## Searching arsenic-doped crystals for a target substitution energy

Which of 10 arsenic-doped crystals had a substitution energy of 0.162 eV, within 0.040 eV? To find out, we calculated the substitution energy of one candidate at a time, using PBEsol in CP2K. Before starting, we collected the change in volume per atom of every candidate from earlier calculations, as shown in the following table.

| candidate | crystal structure | defect | change in volume (%) |
|---|---|---|---|
| Si7Ge | P-42m | As-doped, −2.25% biaxial strain in the (001) plane, cell of 32 atoms | 0.1 |
| InCdSbTe | R3m | As-doped, cell of 28 atoms | -1.6 |
| SrLi2HfGe2 | P-62m | As-doped, cell of 36 atoms | 0.1 |
| Se | C2 | As-doped, +2% biaxial strain in the (11-20) plane, cell of 24 atoms | 0.2 |
| Ge | Ia-3 | As-doped, cell of 32 atoms | 0.4 |
| CdAg2SnSe2S2 | Fmm2 | As-doped, cell of 32 atoms | 0.5 |
| Hf2Ge | I4/mcm | As-doped, cell of 24 atoms | -0.3 |
| Bi | R-3m | As-doped, cell of 32 atoms | -1.2 |
| Si2Ge3Sn | P3m1 | As-doped, cell of 24 atoms | 0.4 |
| Si5C | P-6m2 | As-doped, cell of 36 atoms | 0.7 |

From earlier results we knew that, for arsenic-doped crystals, the substitution energy mostly rose with the change in volume per atom. So when we needed a higher substitution energy, we looked at candidates with a larger change in volume per atom.

We began with As-doped CdAg2SnSe2S2 and obtained a substitution energy of 1.309 eV. Since the value was too high, the next candidate needed a smaller change in volume per atom. We took As-doped Bi (-1.2 %), which gave 0.175 eV. We found our crystal: As-doped Bi, with 0.175 eV. In total we made two runs.